Here I try to find, out of 14 crystals that contain lead, one whose maximum zone-centre phonon frequency without LO shift is 355.3 cm⁻¹ within 20.0 cm⁻¹. Each candidate is calculated separately with SevenNet-l3i5 in SevenNet 0.13.0.

The table gives the volume per atom of each candidate, taken from earlier calculations.

<table>
<tr><th>candidate</th><th>structure</th><th>volume per atom (Å³)</th></tr>
<tr><td>Al2SnPbO6</td><td>P-3m1</td><td>12.493</td></tr>
<tr><td>SrRu2PbO6</td><td>Imm2</td><td>12.667</td></tr>
<tr><td>Hf2Pb3O7</td><td>I4/mmm</td><td>15.220</td></tr>
<tr><td>Zr3SnPb2O9</td><td>P4/mmm</td><td>14.875</td></tr>
<tr><td>Y2ZrPbO6</td><td>I-42m</td><td>15.088</td></tr>
<tr><td>HfPbO2F2</td><td>R3m</td><td>14.229</td></tr>
<tr><td>SiPb2O4</td><td>I4/mmm</td><td>13.723</td></tr>
<tr><td>ZrAl2PbO6</td><td>I-42m</td><td>10.593</td></tr>
<tr><td>Pt4PbBi2Sb</td><td>Pmm2</td><td>23.015</td></tr>
<tr><td>HfRuPb2O6</td><td>P4/mmm</td><td>13.548</td></tr>
<tr><td>Tl2CuPb2O6</td><td>I4/mmm</td><td>15.503</td></tr>
<tr><td>Ge5Pb3</td><td>C222</td><td>24.818</td></tr>
<tr><td>VPbSeO2</td><td>P4/mmm</td><td>16.184</td></tr>
<tr><td>Au2PbSbP</td><td>Amm2</td><td>26.493</td></tr>
</table>

I chose candidates with this in mind: among crystals that contain lead, earlier results show that the maximum zone-centre phonon frequency without LO shift is mostly lower where the volume per atom is larger. Starting with Ge5Pb3, I obtain a maximum zone-centre phonon frequency without LO shift of 160.2 cm⁻¹. To bring the value up, I pick Pt4PbBi2Sb, with a smaller volume per atom (23.015 Å³), and get 163.5 cm⁻¹. The result is too low. I move to a smaller volume per atom and try Tl2CuPb2O6 (15.503 Å³), which gives 610.6 cm⁻¹. To bring the value down, I pick VPbSeO2, with a larger volume per atom (16.184 Å³), and get 337.8 cm⁻¹. With this result, the search is complete. This is the crystal I was after.